### Strain along [100] under uniaxial stress needed for BaTiO3 (P4mm) to reach a target minimum direct gap

At which strain along [100] under uniaxial stress does the minimum direct gap of BaTiO3 (P4mm) come to 4.047 eV, within 0.004 eV? GLLB-SC calculations in GPAW 26.7.0 were used to find out. Structural relaxation had been done separately, with r2SCAN. Runs were restricted to -1, -0.5, 0, +0.5 and +1 %.

At 0 %, the initial run yielded 4.070 eV. This was too high. With only one run, the direction was not yet known, so a second run was made at +0.5 %. It gave 4.046 eV. The tolerance was met, and the search ended here.